Screening crystals of space group Pm by minimum direct gap

Target: a minimum direct gap of 4.703 eV, within 0.100 eV, among 14 crystals of space group Pm. Candidates were calculated one by one with HSE06@PBE in GPAW 26.7.0. The geometries used here come from an earlier relaxation with PBEsol.

For all candidates the mean atomic mass is already available:

| candidate | mean atomic mass (u) |
|---|---|
| Zr3HfO8 | 48.35 |
| Y2GaAsN4 | 47.31 |
| MgCd2HgTe4 | 120.01 |
| Al4AsP3 | 34.47 |
| Ta3Al3N8 | 52.56 |
| K2H2SO | 21.38 |
| Zr3HfSe8 | 90.33 |
| CaZn2CdO4 | 43.41 |
| Si5Ge | 35.51 |
| Cd3HgTe4 | 131.03 |
| Al3InP4 | 39.96 |
| Zr3HfS8 | 59.05 |
| AlGa2BAs4 | 59.62 |
| Cd4TeSeS2 | 90.04 |

Among earlier results for crystals of space group Pm, those with a higher mean atomic mass mostly have a smaller minimum direct gap, which guides the choice here. First up is Al4AsP3: its minimum direct gap comes out at 2.142 eV. Too low. A lower mean atomic mass should help, so K2H2SO (21.38 u) comes next, giving 4.715 eV. This is the crystal sought, so the search ends here.